Matching a target ionisation energy among films that contain aluminium

The target was an ionisation energy of 5.014 eV, within 0.050 eV, among 13 films that contain aluminium. Each candidate was calculated separately with r2SCAN in VASP 6.6.1. Before these calculations, all structures had been relaxed using PBEsol. Before the search, the band gap of each candidate was known from earlier calculations. The values were these.

<table>
<tr><th>candidate</th><th>crystal structure</th><th>film</th><th>band gap (eV)</th></tr>
<tr><td>Al2In3Sb4As(11-20)</td><td>R3m</td><td>6.7 Å</td><td>0.363</td></tr>
<tr><td>InAlSb2(11-20)</td><td>R3m</td><td>4.5 Å</td><td>1.504</td></tr>
<tr><td>AlInB2Sb4(010)</td><td>Cm</td><td>4.0 Å</td><td>1.179</td></tr>
<tr><td>Al2GaN3(110)</td><td>–</td><td>9 Å, Ga at the surface</td><td>0.644</td></tr>
<tr><td>Al2SiGeO7(010)</td><td>Cm</td><td>11.8 Å</td><td>3.603</td></tr>
<tr><td>AlAs(11-20)</td><td>wurtzite</td><td>10.0 Å</td><td>1.903</td></tr>
<tr><td>AlIn4As5(100)</td><td>I-4m2</td><td>4.3 Å</td><td>1.798</td></tr>
<tr><td>NaAlSi(100)</td><td>–</td><td>8 Å, Al at the surface</td><td>0.187</td></tr>
<tr><td>AlBAs2(11-20)</td><td>R3m</td><td>9.2 Å</td><td>0.622</td></tr>
<tr><td>AlInO3(11-20)</td><td>R3m</td><td>9.7 Å</td><td>1.871</td></tr>
<tr><td>AlSb(11-20)</td><td>wurtzite</td><td>10.9 Å</td><td>1.367</td></tr>
<tr><td>Al5InO9(0001)</td><td>–</td><td>13 Å, In at the surface</td><td>2.463</td></tr>
<tr><td>Al4GaP5(11-20)</td><td>R3m</td><td>5.8 Å</td><td>0.649</td></tr>
</table>

Earlier results for films that contain aluminium had shown that those with a larger band gap mostly had a higher ionisation energy. This guided the choice of candidates.

The search started with Al2SiGeO7(010), for which the result was 7.466 eV.

This was too high, so a crystal with a smaller band gap came next: AlInB2Sb4(010), with 1.179 eV. It gave 5.270 eV.

The linear estimate from the last two results pointed to a band gap of about 0.896 eV, and Al4GaP5(11-20), whose band gap was 0.649 eV, came closest of the remaining crystals. It gave 5.789 eV.

The result for Al4GaP5(11-20) moved away from the target, against the rule of thumb, so the band gap was not all that counted. The search went on. A result that high called for a smaller band gap. The next candidate, NaAlSi(100), with a band gap of 0.187 eV, gave 3.376 eV.

From the last two results, a straight line gave a band gap of roughly 0.501 eV for the target. AlBAs2(11-20), with 0.622 eV, was nearest among those left and gave 5.128 eV.

The value lay above the target. Al2In3Sb4As(11-20), with a smaller band gap of 0.363 eV, was calculated next and gave 5.006 eV.

The result matched the target of 5.014 eV within the tolerance, so this crystal was the one sought.